r2SCAN calculations in the unnamed plane-wave code are used to find the biaxial strain in the (0001) plane at which Nb2V3Mo (R-3m) has a volume per atom of 15.147 Å³, to within 0.020 Å³. The available settings are -3, -2, -1 and 0 %, and no runs can be made at other values.

The first run, at 0 %, gives 15.594 Å³. The last result is too high, and stretching a crystal usually gives it more volume. The next run therefore uses -1 % and gives 15.444 Å³. A straight line through the last two runs reaches the target at about -3.0 %. Nearest available setting: -3 %, giving 15.153 Å³. The search ends at -3 %. Value 15.153 Å³, target 15.147 Å³, three runs in total.